This entry records the search for the biaxial strain in the (0001) plane at which the mean nearest-neighbour distance of SiGe3Sn6 (R3m) reaches 2.693 Å, within 0.001 Å. Each run is a PBE calculation performed in VASP 6.6.1. Calculations are available only at the following settings: -0.8, 0, +0.8 and +1.6 %.

The initial setting is -0.8 %, and the corresponding result is 2.674 Å. So far the result is too low. It is known that stretching a crystal usually moves its atoms apart. The search therefore moves to +0.8 %, which yields 2.691 Å. The direction of the last step was correct, but its size was too small. Continuing in the same direction, the run at +1.6 % gives 2.697 Å. No available setting meets the tolerance. The target of 2.693 Å lies between the results for the neighbouring settings +0.8 % and +1.6 %, but neither is close enough. The closer of the two is +0.8 %, with 2.691 Å. Linear interpolation between the two results reaches the target at about +1.07 %.